Using r2SCAN in VASP, the formation energy is calculated for one candidate after another, in order to find which of 14 crystals that contain tantalum reaches −3.569 eV/atom within 0.100 eV/atom. The values of mean nearest-neighbour distance from earlier calculations are collected in the following table.

| candidate | structure | mean nearest-neighbour distance (Å) |
|---|---|---|
| Sr2HfTaO6 | I4/m | 2.154 |
| HfTa2NbMo4 | P4/mmm | 2.796 |
| LaYTaNbO8 | P2 | 1.988 |
| TaGe2 | I4/mmm | 2.765 |
| TaN | P-62m | 2.085 |
| SrTaO3 | I4/mcm | 2.166 |
| TaSbSe5 | I4mm | 2.488 |
| KBaTa2O6 | Fm-3m | 2.191 |
| ZrTa3Si4 | Pmmm | 2.622 |
| ScTaGa2Pd2 | Pmc2_1 | 2.596 |
| TiTaSi2 | Pm | 2.571 |
| Ta2W2Si5Ge3 | Pm | 2.661 |
| HfTa3O8 | Pmmm | 2.026 |
| Ta3NbN5 | Cm | 2.107 |

The choice is guided by earlier results for crystals that contain tantalum: where the mean nearest-neighbour distance is larger, the formation energy is mostly higher as well. The search begins with ZrTa3Si4. Its formation energy is calculated to be −0.278 eV/atom. Since the value is too high, a candidate with a smaller mean nearest-neighbour distance is chosen, namely LaYTaNbO8 (1.988 Å). The calculation gives −3.529 eV/atom. This crystal is therefore the one sought, and the search ends.